We determine, with PBEsol in GPAW, the biaxial strain in the (001) plane at which MnRu2Si (Heusler) attains a mean nearest-neighbour distance of 2.564 Å to within 0.002 Å. Calculations are available only at -1.5, 0, +1.5 and +3 %.

Starting at 0 % gives 2.536 Å. With the value too low, the next step follows from physics: stretching a crystal usually moves its atoms apart. Hence +3 %, giving 2.565 Å. This satisfies the tolerance, and the search is complete after two runs. Interpolated, the setting for exactly 2.564 Å is about +2.90 %.